Adjusting biaxial strain in the (001) plane to reach a chosen strain normal to the plane in ZnO (zinc blende)

Using LAMMPS with Tersoff, the search determines the biaxial strain in the (001) plane at which the strain normal to the plane of ZnO (zinc blende) equals -3.2 %, within a tolerance of 0.3 %. The available settings are -2, -1, +1 and +2 %, and runs at any other setting are not possible.

The search begins at -1 %, where the calculation gives 1.1 %. The value obtained so far is too high. Because a crystal that is stretched in a plane usually gets thinner across it, the search moves to +1 %, which gives -1.4 %. From the last two points, a linear estimate places the target at roughly +2.4 %. The run at +2 %, the closest setting on offer, returns -3.1 %. The value is close enough to the target, and the workflow ends the search at this point.

The table below lists every run described above, in the order in which it was made.

| strain (%) | normal strain (%) |
|---|---|
| -1 | 1.1 |
| 1 | -1.4 |
| 2 | -3.1 |